# Picking one of the crystals of space group P4/mmm that contain iridium by its net spin moment per atom

Task: which of 9 crystals of space group P4/mmm that contain iridium has a net spin moment per atom of 0.661 μB, within 0.040 μB? We calculate the net spin moment per atom with PBE in Quantum ESPRESSO, one candidate at a time.

We already know the density of states near the Fermi level of every candidate from earlier calculations:

```
candidate   DOS within 0.2 eV of the Fermi level (states/eV per atom)
MnIr                                                             1.01
Al4CoRhIr2                                                       0.25
Co2NiIr                                                          1.48
Co2AgIr                                                          1.12
Co2IrMo                                                          0.87
FePtIr6                                                          1.20
FeAuIr6                                                          1.27
FePdIr6                                                          1.33
Al2CoIr                                                          0.31
```

Among crystals of space group P4/mmm that contain iridium, the net spin moment per atom is mostly larger where the density of states near the Fermi level is higher. This is known from earlier results. We choose candidates with it in mind.

The search begins with Co2AgIr, which gives 1.240 μB. The value is above the target. So the next crystal should have a lower density of states near the Fermi level. Al2CoIr has 0.31 states/eV per atom, and it gives 0.056 μB. The value is below the target. So the next crystal should have a higher density of states near the Fermi level. Co2IrMo has 0.87 states/eV per atom, and it gives 0.196 μB. This is too low. So we pick a crystal with a higher density of states near the Fermi level: MnIr, with 1.01 states/eV per atom. It gives 0.649 μB. The search ends here, after four runs. This is the crystal we looked for.